Looking through crystals that contain antimony for the right Fermi velocity

In this example we search 8 crystals that contain antimony for one with a Fermi velocity of 7.2 ×10⁵ m/s, within 0.1 ×10⁵ m/s. Each candidate's Fermi velocity is calculated in turn with TM in VASP.

Here is the volume per atom of each candidate, as found in earlier calculations.

| candidate | structure | volume per atom (Å³) |
|---|---|---|
| InSb | R-3m | 27.1 |
| MgAuSb | half-Heusler | 22.2 |
| MgAgSb | half-Heusler | 22.5 |
| SnSb | rock salt | 27.7 |
| PtSb | NiAs type | 20.4 |
| LiMgSb | half-Heusler | 20.5 |
| Al2SbAs | P4/mmm | 20.4 |
| AlSb | NiAs type | 22.6 |

For crystals that contain antimony, earlier results suggest that the Fermi velocity is mostly higher where the volume per atom is larger. This is our guide in choosing the next candidate.

The search starts with Al2SbAs, for which we obtain 6.2 ×10⁵ m/s. We are below the target, so we go to MgAuSb, whose volume per atom is larger at 22.2 Å³. This gives 6.6 ×10⁵ m/s. That is too low, so we pick a crystal with a larger volume per atom: AlSb, whose volume per atom is 22.6 Å³. It gives 8.5 ×10⁵ m/s. The result is above the target, so the next candidate should have a smaller volume per atom. We choose MgAgSb, with 22.5 Å³, and get 7.0 ×10⁵ m/s. Here the search finishes, and it has not turned up the crystal we wanted. Based on our results and on the rule used to choose candidates, a volume per atom between 22.5 Å³ and 22.6 Å³ would be expected, but none of the candidates still untried has one. Of everything we computed, MgAgSb's value of 7.0 ×10⁵ m/s was the closest.